This memo records a search among 11 crystals that contain yttrium for an elastic constant C11 of 264 GPa within 10 GPa, calculating one candidate at a time with PET-OMat-S in UPET 0.3.1. For each candidate, formation energy is already available from earlier calculations:

| candidate | structure | formation energy (eV/atom) |
|---|---|---|
| Y2Ni2SiTe | R3m | -0.7951 |
| LiY2ZnIn2 | P-6m2 | -0.4076 |
| YTi2N | P6_3/mmc | -0.7824 |
| YRhAs | I4_1md | -1.0684 |
| Y3Sc3AlN7 | R3m | -1.6878 |
| YAl2GaN4 | P3m1 | -1.0875 |
| YS | rock salt | -2.0249 |
| YPb3 | Cu3Au type | -0.2997 |
| CsY2AsC | P4mm | -0.3842 |
| YVAl6 | I4mm | -0.2618 |
| YRh3B | Pm-3m | -0.7878 |

For crystals that contain yttrium, earlier results show that those with a higher formation energy mostly have a lower elastic constant C11. The next candidate is chosen on this basis.

The search starts with CsY2AsC, which gives 69 GPa. Since the value falls short of the target, YAl2GaN4 is chosen next for its lower formation energy of -1.0875 eV/atom. Result: 258 GPa. The target of 264 GPa is met by this crystal, and the search stops here.